The density of Zr2HfTiO8 (P-42m) is to be brought to 6.61 g/cm³, within 0.01 g/cm³, by adjusting the biaxial strain in the (001) plane. Each setting is calculated with PBE using VASP. Calculations are available only at the following settings: -1.5, -0.75, 0, +0.75 and +1.5 %.

Starting at -1.5 %, the result is 6.85 g/cm³. It is known that stretching a crystal usually lowers its density. With the current value too high, the next run therefore uses -0.75 % and returns 6.79 g/cm³. A linear estimate from the last two runs puts the target at about +1.50 %. The closest setting available is +1.5 %, and it gives 6.61 g/cm³. That is close enough to 6.61 g/cm³, and no further runs are made. In total three runs were needed.